## Finding the share of S replaced by Se at which Mg2GaAgS4 (Pmn2_1) has the effective hole mass we want

Which share of S replaced by Se brings the effective hole mass of Mg2GaAgS4 (Pmn2_1) to 0.517 mₑ? We accept anything within 0.010 mₑ. To find out, we run PBEsol in SIESTA. All structures had already been relaxed with r2SCAN. The values here were calculated on those structures. The catch is that runs exist for 37.5, 50, 87.5 and 100 % and for nothing in between.

We start at 100 %. The result is 0.483 mₑ. At the extreme setting used first, the computed value is too low. The remaining settings lie on a single side, and 50 % is taken next. It gives 0.919 mₑ. We have bracketed it. The target falls between 50 % and 100 %. The next run is at 87.5 %, giving 0.517 mₑ. This meets the target 0.517 mₑ within the tolerance. No more runs are needed.